The target is a mean nearest-neighbour distance of 2.021 Å for MgZn2CdO4 (P3m1), within 0.001 Å. We calculate with PBE in Quantum ESPRESSO 7.5 to locate the biaxial strain in the (11-20) plane that gives it. Runs are available at 0, +0.75, +1.5 and +2.25 % and at no other setting.

A first calculation at 0 % gives 2.014 Å.

With the value too low, the study turns to the side that the physics favours, because stretching a crystal usually moves its atoms apart. It runs +1.5 % and obtains 2.025 Å.

A straight line through the two latest points meets the target near +0.95 %. At +0.75 %, the closest available setting, we obtain 2.019 Å.

Settings +0.75 % and +1.5 % are neighbours, and their results enclose the target of 2.021 Å. Neither result lies within the tolerance, so the search stops without a match. The nearest result belongs to +0.75 % (2.019 Å), and a straight line between the two reaches 2.021 Å at roughly +1.00 %.